Calculations with PBEsol in the unnamed code determine the strain along [0001] under uniaxial stress at which the uniaxial stress of Ti4NbN5 (R-3m) comes to 6.0 GPa, within 0.6 GPa. Runs can be performed at -1.6, -0.8, +0.8 and +1.6 % and at no other setting.

First run: +0.8 %, with 3.0 GPa.

With the value too low and given that more stretching needs more tensile stress, the next run uses +1.6 %. It gives 6.1 GPa. The result is within the tolerance, so the search stops here, after two runs.